For CuPd (CsCl type), the pressure yielding a change in volume per atom of -4.0 % to within 0.3 % is sought. MEAM calculations with LAMMPS 22 Jul 2025 are used for this purpose. The search was confined to the discrete settings 4, 8, 12 and 16 GPa.

The search is started at 16 GPa, where -7.5 % is obtained.

The value from the first run at an extreme setting was found to be too low, which left settings on one side only. 8 GPa was taken next and gave -4.2 %. The result falls within the tolerance, and the search was terminated at this point.